The task was to find a crystal with a density of states near the Fermi level of 0.84 states/eV per atom, within 0.02 states/eV per atom, among 8 sheets that contain chlorine. Calculations used PBE in SIESTA, one crystal after another.

Each candidate had a mean nearest-neighbour distance from previous calculations. These values are listed below.

```
candidate,mean nearest-neighbour distance (Å)
CuBrCl,2.5062
FeCuCl4,2.4315
ZnNiPCl,2.2912
FeCl2,2.4786
ZnCuPCl,2.3354
FeBrCl,2.5305
CoPd5Cl2,2.6288
FeClO,2.1221
```

The choice followed earlier results for sheets that contain chlorine. In these, the density of states near the Fermi level was mostly higher where the mean nearest-neighbour distance was larger.

The first candidate was CoPd5Cl2. Its density of states near the Fermi level came out as 1.19 states/eV per atom.

This was too high. We picked FeCuCl4, with a smaller mean nearest-neighbour distance of 2.4315 Å. The result was 0.58 states/eV per atom.

A linear estimate placed the target at a mean nearest-neighbour distance of about 2.5156 Å. Among the remaining crystals, CuBrCl was closest at 2.5062 Å. It came out at 1.19 states/eV per atom.

We drew a straight line through the last two results. It reached the target at a mean nearest-neighbour distance of about 2.4633 Å. The closest remaining candidate was FeCl2 (2.4786 Å). It gave 0.85 states/eV per atom.

That result lay within the tolerance. This was the crystal looked for, found after four runs.